Finding a crystal with a set density of states near the Fermi level among films that contain tungsten

We are looking among 8 films that contain tungsten for one with a density of states near the Fermi level of 0.775 states/eV per atom, to within 0.020 states/eV per atom. Each candidate is calculated separately with r2SCAN+SOC in the unnamed plane-wave code.

From earlier calculations we already know the mean nearest-neighbour distance of every candidate. Here they are:

| candidate | crystal structure | film | mean nearest-neighbour distance (Å) |
|---|---|---|---|
| W3Mo(010) | Cmmm | 4.5 Å | 2.5943 |
| WB3(10-10) | R-3m | 7.5 Å | 1.8169 |
| Zr2WSi2(100) | P4/mbm | 13.3 Å | 2.5732 |
| Ta3WMo2(101) | P4/mmm | 9.1 Å | 2.6904 |
| Nb2W(001) | I4/mmm | 19.4 Å | 2.7675 |
| Ta8W(100) | I4/mmm | 19.6 Å | 2.7791 |
| Ta4W(100) | I4/m | 10.9 Å | 2.7355 |
| WGe2(101) | I4/mmm | 12.3 Å | 2.6450 |

A useful guide for films that contain tungsten: in earlier results, a larger mean nearest-neighbour distance mostly came with a higher density of states near the Fermi level. We choose candidates with this in mind.

We begin with Ta8W(100) and obtain 0.951 states/eV per atom. To bring the value down we choose a smaller mean nearest-neighbour distance: W3Mo(010) has 2.5943 Å and gives 0.863 states/eV per atom. Too high. The next candidate is Zr2WSi2(100), with a smaller mean nearest-neighbour distance of 2.5732 Å, and it gives 0.624 states/eV per atom. No crystal was found in this search. The rule we followed, read together with the values calculated so far, puts the mean nearest-neighbour distance of the wanted crystal between 2.5732 Å and 2.5943 Å. We have no untried candidate in that interval, so the search stops. Of everything computed, W3Mo(010) came nearest, with 0.863 states/eV per atom.